The candidates are 12 crystals of space group R-3m. The goal is a density of states near the Fermi level of 0.483 states/eV per atom, within 0.040 states/eV per atom. We calculate the density of states near the Fermi level of one candidate after another, with TM in VASP.

Earlier calculations provide the mean nearest-neighbour distance. The table shows it for each candidate.

```
candidate  mean nearest-neighbour distance (Å)
Hf3C2                                   2.2504
Sc2AsO                                  2.4243
Sc2AsSe                                 2.6983
Cu                                      2.5098
CoPdO2                                  1.9261
Ta3C2                                   2.1831
RhIr                                    2.6957
CrB3                                    1.8202
Zr3C2                                   2.2823
Ta2Al3Co                                2.5865
Ir                                      2.7003
ReB3                                    1.8319
```

Earlier results for crystals of space group R-3m show that a larger mean nearest-neighbour distance mostly goes with a higher density of states near the Fermi level. We use this to choose.

Start with CoPdO2. The result is 0.152 states/eV per atom. Too low. Next is Hf3C2, whose mean nearest-neighbour distance is larger (2.2504 Å). The result is 0.473 states/eV per atom. This crystal fits. The search stops here.